Calculations with PBEsol in the unnamed code determine the isotropic strain at which the minimum direct gap of BaTe (rock salt) comes to 1.75 eV, within 0.01 eV. Runs are available only at -3, -1, -0.5, 0 and +0.5 %.

A first calculation at 0 % yields 1.82 eV. Too high, but the direction is not yet known, so the next run is at -1 %. It gives 1.75 eV. This meets the target of 1.75 eV within the tolerance, and the search stops after two runs.